### Searching films with (0001) faces for a chosen surface energy

We looked among 9 films with (0001) faces for one whose surface energy came to 1.30 J/m², within 0.06 J/m², calculating one candidate after another with SevenNet-0+D3(BJ) in SevenNet.

Below are the candidates together with their mean nearest-neighbour distance, as found in earlier calculations.

```
candidate     crystal structure    film  mean nearest-neighbour distance (Å)
SnO2(0001)               P3_121  10.4 Å                               1.9559
In2O3(0001)                R-3c   7.4 Å                               2.0819
SiO2(0001)               P3_221   7.3 Å                               1.5917
Si3N4(0001)              P6_3/m   4.4 Å                               1.6767
GaInO3(0001)                R-3   9.4 Å                               1.9975
Al2O3(0001)                R-3c   4.4 Å                               1.7453
GeO2(0001)               P3_221   7.6 Å                               1.7668
Gd2O3(0001)               P-3m1  11.7 Å                               2.3129
Ga2O3(0001)                R-3c   4.5 Å                               1.8331
```

Previous calculations on films with (0001) faces had shown a tendency for the surface energy to be lower when the mean nearest-neighbour distance was larger. That tendency guided which candidate came next.

1. First came Al2O3(0001), and its surface energy turned out to be 2.07 J/m².
2. The value was too high, pointing to a larger mean nearest-neighbour distance. The next candidate, SnO2(0001) with 1.9559 Å, gave 0.88 J/m².
3. A straight line through the last two results put the target at a mean nearest-neighbour distance of about 1.8816 Å. Of the remaining candidates, Ga2O3(0001) came nearest, with 1.8331 Å, and it gave 1.26 J/m².

This crystal met the target, and the search ended there.